### Selecting one of the crystals that contain palladium by its mean nearest-neighbour distance

The aim is to find, among 11 crystals that contain palladium, a crystal whose mean nearest-neighbour distance is 2.80 Å within 0.03 Å. Each candidate is calculated in turn with PBEsol in SIESTA 5.4.2. The mean atomic mass of each candidate is already known and is listed below.

| candidate | mean atomic mass (u) |
|---|---|
| NiPdSi4 (P4/mmm) | 46 |
| HfAlPd2 (P6_3/mmc) | 105 |
| Au3Pd5 (I4/mmm) | 140 |
| NiPdTeS (P3m1) | 81 |
| BaPd4O8 (R-3m) | 53 |
| NiPdAs (P-62m) | 80 |
| NbPd3 (I4/mmm) | 103 |
| MnPd (CsCl type) | 81 |
| CoPdO2 (R-3m) | 49 |
| TiPd3Si3Ge (Pm) | 66 |
| CoPdPtRu (Pmmm) | 115 |

Among crystals that contain palladium, a higher mean atomic mass mostly goes with a larger mean nearest-neighbour distance. This is known from earlier results. We use it to choose the next candidate. Candidate 1 is MnPd. Its mean nearest-neighbour distance is 2.66 Å. Since the value is too low, NbPd3 is taken next for its higher mean atomic mass of 103 u. The result is 2.74 Å. The last two results, joined by a straight line, point to a mean atomic mass of about 119 u. CoPdPtRu is nearest among those left (115 u) and gives 2.65 Å. The value for CoPdPtRu went the wrong way. This shows that the mean atomic mass is not the only factor. Since the value is too low, Au3Pd5 is taken next for its higher mean atomic mass of 140 u. The result is 2.79 Å. This crystal is the one that was sought. Its value matches the target of 2.80 Å within the tolerance.